**Screening of crystals of four elements for a target transverse speed of sound**

Target: a transverse speed of sound of 2.2 km/s, within 0.1 km/s. Candidates: 12 crystals of four elements. Method: PET-MAD-S 1.6 in UPET 0.3.1, one candidate per run.

Values of volume per atom for each candidate, from earlier calculations, are listed below.

| candidate | structure | volume per atom (Å³) |
|---|---|---|
| Li4Zn4SbP3 | P-43m | 16.829 |
| Hf2Ti3Mo3N8 | Pm | 10.365 |
| ZrHf5CN5 | Cm | 11.877 |
| Al4GaInN6 | Cm | 11.382 |
| Ti2NbCN2 | Imm2 | 10.243 |
| TaNbSbAs | Cm | 19.330 |
| Y2ScAlN4 | P2/m | 12.288 |
| Ta2Nb2CN3 | Cmmm | 10.937 |
| YAl2GaN4 | P-42m | 12.413 |
| ZnHg2Te2Se | Imm2 | 30.962 |
| TlCuSeS | Pmm2 | 23.883 |
| V2WCN2 | P3m1 | 9.261 |

The selection uses a trend from earlier results for crystals of four elements: where the volume per atom is larger, the transverse speed of sound is mostly lower.

Ti2NbCN2 is calculated first and gives 4.9 km/s.

Since the value is above the target, TlCuSeS is chosen next for its larger volume per atom of 23.883 Å³. It yields 1.7 km/s.

A linear estimate from the last two results gives a volume per atom of roughly 21.752 Å³. The closest remaining candidate is TaNbSbAs (19.330 Å³), with a result of 2.8 km/s.

The search ends without a match. Based on the results so far and the selection rule, the wanted crystal should have a volume per atom between 19.330 Å³ and 23.883 Å³, but none of the remaining candidates falls in that range. The closest result was that of TlCuSeS, at 1.7 km/s.